Search among bismuth-doped crystals for a crystal with a prescribed substitution energy

The aim was to identify, among 12 bismuth-doped crystals, a crystal whose substitution energy equals 8.183 eV to within 0.300 eV. Calculations at the r2SCAN level were run with VASP for one candidate at a time. From earlier calculations, the following values of distance to the site's neighbours are available for the candidates.

\begin{tabular}{lrrr}
\hline
candidate & crystal structure & defect & mean distance to neighbours (Å) \\
\hline
WO3 & P4/ncc & Bi-doped, cell of 32 atoms & 2.06 \\
Si7Ge & R3 & Bi-doped, cell of 32 atoms & 2.69 \\
Zr3SiO8 & Cmmm & Bi-doped, cell of 24 atoms & 2.23 \\
Rh3Sn2S2 & R-3m & Bi-doped, cell of 28 atoms & 2.66 \\
ZnTe & wurtzite & Bi-doped, cell of 36 atoms & 3.06 \\
TiTaCN & R3m & Bi-doped, cell of 28 atoms & 2.36 \\
SnS2 & I-42d & Bi-doped, cell of 30 atoms & 2.60 \\
SrSnB2O6 & R-3 & Bi-doped, cell of 40 atoms & 2.22 \\
ZnSiAs2 & I-42d & Bi-doped, cell of 32 atoms & 2.74 \\
TiSn3SeS7 & Cm & Bi-doped, cell of 24 atoms & 2.72 \\
MgTe & NiAs type & Bi-doped, cell of 48 atoms & 2.99 \\
Nb3Sn & Pm-3n & Bi-doped, cell of 32 atoms & 3.00 \\
\hline
\end{tabular}

Among bismuth-doped crystals, a larger distance to the site's neighbours has mostly been found together with a lower substitution energy in earlier results. The choice of the next candidate is guided by this.

The calculations began with Bi-doped ZnSiAs2, whose substitution energy came out as 1.743 eV.

The value falls short of the target. Accordingly, Bi-doped WO3, whose distance to the site's neighbours is smaller at 2.06 Å, was calculated next and yielded 8.465 eV.

The target of 8.183 eV is thus met within the tolerance, and the search is concluded after two runs.